Our question: at what biaxial strain in the (0001) plane does the minimum direct gap of WMoS4 (P-3m1) reach 0.829 eV, within 0.008 eV? We answer it with GFN1-xTB calculations in tblite 0.8.0. Our choice is limited to 0, +0.5, +1 and +1.5 %. Any other setting is outside what we can compute.

Our starting point is 0 %. There the value is 0.987 eV. We started at the extreme setting. The value was too high. So we can only move in one direction, and +1 % comes next. It gives 0.877 eV. From a straight line through the last two results, we expect the target near +1.44 %. The nearest setting on offer is +1.5 %. There we get 0.827 eV. This is close enough to the target of 0.829 eV. We stop here.